Search over 13 crystals that contain tellurium for a Grüneisen parameter of 1.929, within 0.060. One r2SCAN calculation per candidate, run in VASP.

From earlier calculations, the formation energy of each candidate is known:

| candidate | structure | formation energy (eV/atom) |
|---|---|---|
| Mg2TeSe | I-42d | -1.252 |
| Be2TeSe | I-42d | -0.675 |
| Mg4Te3Se | P-43m | -1.146 |
| HgTe | zinc blende | -0.194 |
| InBiTe2 | R-3m | -0.292 |
| CdTe | zinc blende | -0.564 |
| Mg4TeSe3 | P-43m | -1.349 |
| Cd2TeSe | I-42d | -0.651 |
| Cu2HgSiTe4 | I-42m | -0.154 |
| Mg2TeS | I-42d | -1.327 |
| MgTe | zinc blende | -1.058 |
| ScInTe2 | R-3m | -1.004 |
| TlAgTe | Pnma | -0.264 |

Earlier results for crystals that contain tellurium show that those with a higher formation energy mostly have a larger Grüneisen parameter. This guides the choice of the next candidate. First candidate: Mg2TeS, Grüneisen parameter 0.563. Below target. Next is InBiTe2, with a higher formation energy of -0.292 eV/atom: 1.959. That is within the tolerance around the target of 1.929, so this crystal is the answer. The search took two runs.